**Selection of indium-doped crystals by change in volume per atom**

Among 13 indium-doped crystals, one is sought whose change in volume per atom equals 5.5 %, to within 0.2 %. Candidates are calculated one after another with r2SCAN, using VASP 6.6.1.

Earlier calculations provide the distance to the site's neighbours of each candidate, as listed in the following table.

| candidate | crystal structure | defect | mean distance to neighbours (Å) |
|---|---|---|---|
| SiGeSn2O8 | Cmmm | In-doped, cell of 24 atoms | 2.108 |
| Nb3Al | Pm-3n | In-doped, cell of 32 atoms | 2.972 |
| AlN | wurtzite | In-doped, cell of 36 atoms | 2.102 |
| ZrPdSn | half-Heusler | In-doped, cell of 24 atoms | 2.774 |
| LaZnHg2 | Heusler | In-doped, cell of 32 atoms | 3.217 |
| Zn2SeS | P-4m2 | In-doped, cell of 32 atoms | 2.612 |
| Mg3Sb2 | P-3m1 | In-doped, cell of 45 atoms | 3.042 |
| CaLiP | P-62m | In-doped, cell of 27 atoms | 3.106 |
| Mg3ZnO4 | P3m1 | In-doped, cell of 32 atoms | 2.118 |
| BeCd3Se2S2 | Cmm2 | In-doped, cell of 32 atoms | 2.629 |
| MgCdS2 | R-3m | In-doped, cell of 28 atoms | 2.723 |
| CdSe | rock salt | In-doped, cell of 54 atoms | 2.797 |
| ScTaSi2O8 | I-4m2 | In-doped, cell of 36 atoms | 1.956 |

Earlier results for indium-doped crystals show that those with a larger distance to the site's neighbours mostly have a smaller change in volume per atom, and this tendency guides the choice of candidates.

For In-doped CdSe, the first candidate, the change in volume per atom is found to be 0.2 %. Because this value is below the target, the next calculation concerns In-doped AlN, whose distance to the site's neighbours is smaller, at 2.102 Å. It returns 2.5 %. This result is too low, so a crystal with a smaller distance to the site's neighbours is taken next: In-doped ScTaSi2O8, whose distance to the site's neighbours is 1.956 Å. It gives 5.5 %. The target is reached with In-doped ScTaSi2O8, at 5.5 %, after three runs in total.